Matching a required elastic constant C33 among crystals that contain iodine

Of 11 crystals that contain iodine, one is sought whose elastic constant C33 comes to 27.8 GPa, within 2.0 GPa. Each candidate is calculated in turn with PBE in GPAW.

Earlier calculations give the formation energy of each candidate:

| candidate | structure | formation energy (eV/atom) |
|---|---|---|
| Cs3IBr2 | P-6m2 | -1.7884 |
| K2IBr | P4/mmm | -1.6463 |
| Sc2PI3 | P4/mmm | -0.9415 |
| Mg4PI5 | P-62m | -0.9348 |
| Na3ICl2 | P-3m1 | -1.6700 |
| CsRbI2 | R-3m | -1.6563 |
| Rb2IBr | P4/mmm | -1.6797 |
| Cs2HI | P4/mbm | -0.8601 |
| Mg2CdPI2Cl | P4/mmm | -0.7321 |
| Tl3ICl2 | P-6m2 | -0.9221 |
| Ag3I2Br | P-3m1 | -0.3091 |

For crystals that contain iodine, earlier results link a higher formation energy to a higher elastic constant C33 in most cases. The choice of the next candidate follows this trend.

The calculation for Na3ICl2 comes first and yields 32.7 GPa. To lower the result, a crystal with a lower formation energy is taken: Cs3IBr2 (-1.7884 eV/atom). Its result is 20.0 GPa. The last two results, joined by a straight line, call for a formation energy near -1.7157 eV/atom. Among those left, Rb2IBr (-1.6797 eV/atom) is closest. It gives 29.0 GPa. This crystal meets the target of 27.8 GPa within the tolerance and is the one that was looked for.